Which of 14 beryllium-doped crystals has a change in volume per atom of -2.03 %, within 0.10 %? Runs with PBEsol in GPAW 26.7.0 test one candidate at a time. For each candidate, earlier calculations provide the distance to the site's neighbours. These values are listed below.

| candidate | crystal structure | defect | mean distance to neighbours (Å) |
|---|---|---|---|
| AlBAs2 | P3m1 | Be-doped, cell of 36 atoms | 2.21 |
| AlGa4As5 | I-4 | Be-doped, cell of 40 atoms | 2.27 |
| GaAs | wurtzite | Be-doped, cell of 36 atoms | 2.28 |
| Ga2InAs3 | Pmm2 | Be-doped, cell of 24 atoms | 2.29 |
| AlGa3Sb2As2 | P-4m2 | Be-doped, cell of 32 atoms | 2.42 |
| AlAs | zinc blende | Be-doped, cell of 32 atoms | 2.28 |
| GaAl3As4 | P-43m | Be-doped, cell of 32 atoms | 2.28 |
| Ga5BAs6 | P3m1 | Be-doped, cell of 48 atoms | 2.20 |
| Al5As4P | I-4m2 | Be-doped, cell of 50 atoms | 2.27 |
| Al6As5P | P3m1 | Be-doped, cell of 36 atoms | 2.28 |
| AlGa2As3 | P3m1 | Be-doped, cell of 36 atoms | 2.28 |
| CuBS2 | I-42d | Be-doped, cell of 32 atoms | 2.07 |
| Ga2SbAs | P-4m2 | Be-doped, cell of 32 atoms | 2.36 |
| GaAlAs2 | P3m1 | Be-doped, cell of 36 atoms | 2.28 |

The choice uses a trend seen before in beryllium-doped crystals. Crystals of this kind with a larger distance to the site's neighbours mostly have a smaller change in volume per atom.

The first candidate, Be-doped AlAs, gives -1.74 %. Too high. So the next candidate has a larger distance to the site's neighbours. This is Be-doped Ga2SbAs, at 2.36 Å. Result: -2.09 %. It meets the target of -2.03 % within the tolerance. The search stops after two runs.